Controlling the band gap of BaHfGa2O6 (I-42m) through the pressure

Which pressure brings the band gap of BaHfGa2O6 (I-42m) to 4.418 eV, within 0.020 eV, was established by successive HSE06@PBE calculations with GPAW. All calculations start from geometries that had been relaxed with PBEsol. Only the settings 0, 1.5, 3, 4.5 and 6 GPa can be examined, as the runs are restricted to these values.

Starting at 0 GPa, the calculation gives 4.297 eV. With the first run placed at one end of the range of settings and its result too low, the remaining candidates all lay on one side, and the following run, at 1.5 GPa, gave 4.407 eV. That result falls within the tolerance, which brought the search to an end.